Finding the thickness of a film with (110) faces at which MgZnO2 (P4/mmm) reaches a target electron affinity

We want an electron affinity of 3.32 eV for MgZnO2 (P4/mmm), within 0.01 eV. The setting to change is the thickness of a film with (110) faces. All runs are LDA calculations in Quantum ESPRESSO. The choice is limited to 6.3, 8.4, 10.5 and 12.6 Å. A run at a setting in between is not possible.

Our first calculation is at 8.4 Å. It yields 3.39 eV. Too high. With only one point, the direction is unclear. A run at 6.3 Å gives 3.45 eV.

The last step went the wrong way. So we go to the other side, to 10.5 Å. It gives 3.35 eV. The last step went the right way, but not far enough. So we go on to 12.6 Å. It gives 3.32 eV. The value matches 3.32 eV within the tolerance, and no further run is needed.